Finding the pressure that gives ReWS4 (P-6m2) a chosen lattice parameter a

Task: find the pressure that brings the lattice parameter a of ReWS4 (P-6m2) to 3.102 Å. The result may deviate by 0.004 Å. We compute with rev-vdW-DF2 in VASP. We can run the calculation at 0, 2, 4 and 6 GPa, and at no other setting.

The search begins at 4 GPa. This gives 3.122 Å. The value so far is too high. We know that pressure usually shortens the lattice parameters. The next setting is therefore 6 GPa. It gives 3.104 Å. The result is close enough to 3.102 Å. No further run is needed.